The density of Sr3Ru2SnO9 (P4/mmm) should come to 6.056 g/cm³, within 0.010 g/cm³. Runs with MACE-MPA-0 in MACE 0.3.16 search for the biaxial strain in the (110) plane that gives it. Calculations can be done at -2, -1, 0, +1 and +2 % and at no other settings.

The first run, at 0 %, gives 6.167 g/cm³. Because stretching a crystal usually lowers its density, a value that is too high points to +1 % as the next setting. It gives 6.100 g/cm³. The linear estimate from the last two runs is about +1.7 %, so the next run is at +2 %, the nearest setting: 6.032 g/cm³. The search ends without a match. Of +1 % and +2 %, whose results enclose the target 6.056 g/cm³, +2 % is closer with 6.032 g/cm³, but still outside tolerance. A linear estimate places the target at about +1.6 %.